At which strain along [001] under uniaxial stress does the effective hole mass of ZrHf2TiO8 (P2/m) come to 1.932 mₑ, within 0.004 mₑ? Runs with WC in SIESTA 5.4.2 were made to find out. These calculations used structures relaxed previously with PBEsol. The set of settings was fixed in advance at 0, +0.5, +1 and +1.5 %, so runs could be made at these values only.

The search began at +1 %, which gave 1.939 mₑ. The result exceeded the target, but a single run gave no direction. A second run at +1.5 % gave 2.011 mₑ. Since the last step went the wrong way, +0.5 %, on the opposite side, was tried next. It gave 1.930 mₑ. The result fell within the tolerance, and no further runs were needed.